For PbS2O5 (P2_1/c), we ask which biaxial strain in the (001) plane gives an effective hole mass of 1.581 mₑ, with a tolerance of 0.010 mₑ, and answer it with PBE runs in CP2K. All structures had been relaxed with PBEsol before these calculations. Runs can be performed at 0, +1, +2 and +3 %, but not at any intermediate setting.

At 0 %, the first result is 1.516 mₑ. The first run used an end setting of the range and gave a value that is too low, so only settings on one side remain. We therefore continue with +2 %, which gives 1.653 mₑ. The last two runs suggest, on a straight line, a setting of about +0.9 %. We use +1 % and get 1.582 mₑ. This is within the tolerance, so the search ends here after three runs.